## Search among crystals of two elements for a crystal with a specified volume per atom

From 11 crystals of two elements, a crystal with a volume per atom of 11.2 Å³, within 0.9 Å³, was sought. Each candidate was calculated individually with PBEsol in VASP 6.6.1.

For all candidates, the mean atomic mass had been determined previously. The values are listed below.

```
candidate           mean atomic mass (u)
Al2O3 (Cmc2_1)                      20.4
SrO (wurtzite)                      51.8
WSe (zinc blende)                  131.4
CuF (P6_3/mmc)                      41.3
HgTe (zinc blende)                 164.1
TiO2 (Pbcn)                         26.6
PdSb (rock salt)                   114.1
HF (CsCl type)                      10.0
CdTe (P6_3/mmc)                    120.0
SbS (rock salt)                     76.9
TaRe (Cmmm)                        183.6
```

For crystals of two elements, previous results indicated that a higher mean atomic mass was mostly accompanied by a larger volume per atom. This trend was used to choose the next candidate.

The initial candidate, HgTe, gave a volume per atom of 34.6 Å³. The next candidate, HF, was chosen for its lower mean atomic mass of 10.0 u, because the previous value was too high. It gave 5.9 Å³. According to a linear estimate, the target corresponded to a mean atomic mass of about 38.5 u. The next candidate was CuF (41.3 u), which gave 13.4 Å³. The straight line through the previous two results reached the target at a mean atomic mass of about 32.1 u. Among those left, TiO2 was nearest, at 26.6 u, and its result was 10.2 Å³. The search ended without a match. From the results obtained and the rule that guided the search, the mean atomic mass of the wanted crystal was expected to lie between 26.6 u and 41.3 u, but none of the untried candidates fell in that range. The closest result was that of TiO2, at 10.2 Å³.